The task is to find the biaxial strain in the (0001) plane at which the band gap of AlInO3 (R3) reaches 2.73 eV, to within 0.01 eV. Calculations with PBEsol in GPAW are used to answer it. Runs are limited to -1.5, -1, -0.5 and 0 %, and no intermediate settings are available.

We began at 0 %, which gives 2.61 eV. Because the first setting was at the edge of the range and its value was too low, the remaining settings all lie in one direction. -0.5 % follows and returns 2.66 eV. Drawing a straight line through the two most recent results puts the target near -1.20 %. At -1 %, the closest available setting, the result is 2.69 eV. A straight line through the last two runs reaches the target at about -1.67 %. The nearest available setting is -1.5 %, which gives 2.73 eV. The result is within tolerance of the target of 2.73 eV, and the search closes here.